The question is at what strain along [11-20] under uniaxial stress the uniaxial stress of WSiC2 (P6_3mc) reaches -10.329 GPa, to within 1.000 GPa. It is answered by calculations with PBE in VASP. Worth bearing in mind that runs are limited to -3, -1.5, +1.5 and +3 %.

Starting at +1.5 %, the result is 5.005 GPa. Current result too high. Physically, more stretching needs more tensile stress. That points towards -3 %, which returns -10.918 GPa. Inside the tolerance, so no further runs are needed. Two runs in all. For the record, interpolation gives about -2.83 % as the setting for exactly -10.329 GPa.